### Choosing the strain along [010] under uniaxial stress for a set density in Sc4In3N7 (C2/m)

At which strain along [010] under uniaxial stress does the density of Sc4In3N7 (C2/m) reach 6.105 g/cm³, within 0.005 g/cm³? Calculations with PBE in VASP answer this. The available settings are limited to -2, -1, 0, +1 and +2 %.

The first run, at 0 %, gives 6.053 g/cm³. So far the value is too low. It is known that stretching a crystal usually lowers its density. This points to -1 % as the next setting. The result is 6.078 g/cm³. The linear estimate from the last two runs is about -2.1 %. The next run uses the nearest available setting, -2 %, and gives 6.102 g/cm³. This is within the tolerance of the target. The search ends with three runs in total.